For K2MgCrF6 (I4/mmm), we seek the pressure at which the density equals 3.22 g/cm³ within 0.02 g/cm³, using PBE calculations in GPAW. For reference, the available settings are 0, 2.5, 5 and 10 GPa, and no others.

The first run, at 0 GPa, gives 3.09 g/cm³.

The value so far is too low. Since pressure raises the density, the next run moves to 2.5 GPa, which gives 3.23 g/cm³. This falls within the tolerance, so the search is complete.